Search over biaxial strain in the (0001) plane for a target density of Al3Ni (R-3m)

This search looks for the biaxial strain in the (0001) plane that gives Al3Ni (R-3m) a density of 4.174 g/cm³, within 0.008 g/cm³. All runs use PBEsol in Quantum ESPRESSO 7.5. Calculations can be done for -1.5, -0.75, 0, +0.75 and +1.5 % and for no other settings.

Run 1, at +1.5 %: 4.023 g/cm³. Current value: too low. Since stretching a crystal usually lowers its density, the search moves toward 0 %. The run at 0 % gives 4.094 g/cm³. The last two points on a straight line give about -1.69 % for the target. The run goes to -1.5 %, the nearest option, and gives 4.176 g/cm³. The value is within the tolerance. The target was 4.174 g/cm³. Runs made: three runs.